The aim is to find, among 15 crystals of space group Pmm2, one with an estimated Vickers hardness of 5.73 GPa, within 0.10 GPa. Candidates are calculated one by one with PBE in VASP.

Below is the formation energy for each candidate, as found in earlier calculations.

```json
[
  {"candidate": "Al2GaInSb4", "formation energy (eV/atom)": -0.14},
  {"candidate": "Ga4SbAsP2", "formation energy (eV/atom)": -0.29},
  {"candidate": "Al2In2SbAs2P", "formation energy (eV/atom)": -0.29},
  {"candidate": "In4Sb3P", "formation energy (eV/atom)": -0.12},
  {"candidate": "Al4SbAs2P", "formation energy (eV/atom)": -0.41},
  {"candidate": "Al2SbAs", "formation energy (eV/atom)": -0.30},
  {"candidate": "GaIn3Sb3P", "formation energy (eV/atom)": -0.11},
  {"candidate": "AlGaInAsP2", "formation energy (eV/atom)": -0.39},
  {"candidate": "Al2In2SbAsP2", "formation energy (eV/atom)": -0.29},
  {"candidate": "Al3InSb4", "formation energy (eV/atom)": -0.15},
  {"candidate": "AlGaIn2AsP3", "formation energy (eV/atom)": -0.34},
  {"candidate": "Al3BSb2As2", "formation energy (eV/atom)": -0.03},
  {"candidate": "Al5GaAs5P", "formation energy (eV/atom)": -0.48},
  {"candidate": "Al5GaAsP5", "formation energy (eV/atom)": -0.57},
  {"candidate": "Al3InSb2P2", "formation energy (eV/atom)": -0.26}
]
```

For crystals of space group Pmm2, earlier results link a higher formation energy to a lower estimated Vickers hardness in most cases, which helps pick the next candidate.

The first candidate is Al2In2SbAsP2, with an estimated Vickers hardness of 4.81 GPa. Too low. Next comes Al4SbAs2P, with a lower formation energy of -0.41 eV/atom. Result: 5.75 GPa. This crystal meets the target of 5.73 GPa, and the search ends after two runs.